## Finding the strain along [001] under uniaxial stress at which HfTa4C5 (Immm) reaches a target mean nearest-neighbour distance

We sought the strain along [001] under uniaxial stress at which the mean nearest-neighbour distance of HfTa4C5 (Immm) reaches 2.2344 Å, within 0.0005 Å, using r2SCAN calculations in VASP 6.6.1. Within this study, runs can be made at -1, -0.5, 0, +0.5 and +1 % and at no other setting.

Starting from 0 %, we obtain 2.2354 Å. At this stage the result was too high. It is known that stretching a crystal usually moves its atoms apart, so −1 % was chosen next, giving 2.2306 Å. Bracketed between −1 % and 0 %, the target was approached with a run at −0.5 %, which gives 2.2330 Å. Between the adjacent settings −0.5 % and 0 % the result passes through the target of 2.2344 Å, yet neither falls within the tolerance. 0 % gives the nearest value, 2.2354 Å. Interpolating linearly, the target would be met at about −0.21 %.

All calculations from this search appear in the following table, in the order in which they were run.

```
strain (%)  mean nearest-neighbour distance (Å)
0                                        2.2354
−1                                       2.2306
−0.5                                     2.2330
```